We want to know at which biaxial strain in the (001) plane the band gap of MgSiO3 (Cmcm) comes to 7.5 eV, allowing a deviation of 0.1 eV. Calculations with HSE06 in VASP give the answer. Keep in mind that the settings are fixed in advance. Only -3, -2, -1 and 0 % can be used.

We start at -1 %. This gives 7.3 eV. The value is below the target. With only one run, the direction is not yet known, so we try 0 % next, which gives 7.1 eV.

A linear estimate from the last two runs puts the target near -2.0 %. The nearest setting we can use is -2 %. It gives 7.5 eV. This meets the tolerance, and the search finishes.

Here is an overview of all the runs, given in the same order as they were made.

| strain (%) | band gap (eV) |
|---|---|
| -1 | 7.3 |
| 0 | 7.1 |
| -2 | 7.5 |